## Which of the films that contain indium has the wanted surface energy

I was looking for one among 14 films that contain indium with a surface energy of 1.68 J/m², to within 0.05 J/m². Each candidate was calculated in turn in VASP 6.6.1 using PBEsol. Values of mean nearest-neighbour distance for all candidates were available from earlier calculations, as follows:

| candidate | crystal structure | film | mean nearest-neighbour distance (Å) |
|---|---|---|---|
| AlGa3InAs5(010) | Imm2 | 4.1 Å | 2.421 |
| Ga2InN3(10-10) | P-3m1 | 10.7 Å | 1.950 |
| GaInP2(11-20) | P3m1 | 8.0 Å | 2.377 |
| In3As2P(010) | Imm2 | 12.8 Å | 2.571 |
| Sc4InN5(010) | Immm | 6.8 Å | 2.203 |
| Ga2In2SbAs3(11-20) | R3m | 8.5 Å | 2.534 |
| InAgBi(010) | Imm2 | 8.4 Å | 2.939 |
| ScZnInO4(11-20) | R3m | 3.4 Å | 1.960 |
| AlIn2N3(100) | Cmc2_1 | 15.3 Å | 1.971 |
| NaInS2(11-20) | R-3m | 7.6 Å | 2.561 |
| GaIn2Sb3(010) | Imm2 | 6.8 Å | 2.737 |
| InNi2Sb(010) | Pmn2_1 | 6.1 Å | 2.465 |
| InAlN2(11-20) | R3m | 4.9 Å | 1.895 |
| ScInAu2(110) | Heusler | 4.7 Å | 2.807 |

For films that contain indium, a larger mean nearest-neighbour distance had mostly gone with a lower surface energy in earlier results. I chose candidates with that in mind.

1. The first candidate was ScInAu2(110), and its surface energy came out as 1.06 J/m².
2. Since the value was too low, I went for GaInP2(11-20), with a smaller mean nearest-neighbour distance of 2.377 Å. It came out at 0.61 J/m².
3. The step to GaInP2(11-20) led away from the target, against expectation, so the mean nearest-neighbour distance did not tell the whole story. The search continued. Since the value was too low, I went for Ga2InN3(10-10), with a smaller mean nearest-neighbour distance of 1.950 Å. It came out at 1.66 J/m².

Since that was close enough to 1.68 J/m², this crystal was the one sought.